To see where the transverse strain of NiWO4 (P2/c) comes to -0.3 % within 0.1 %, I varied the strain along [001] under uniaxial stress and calculated each case with PBEsol in GPAW. The settings available to me are -1.5, -0.75, +0.75 and +1.5 %, and nothing in between.

My first run, at +1.5 %, gave -0.5 %. The last result was too low, and since a crystal that is stretched in one direction usually shrinks across it, +0.75 % was the sensible next setting. That run gave -0.2 %. This is close enough to -0.3 %, and the search ended with that run.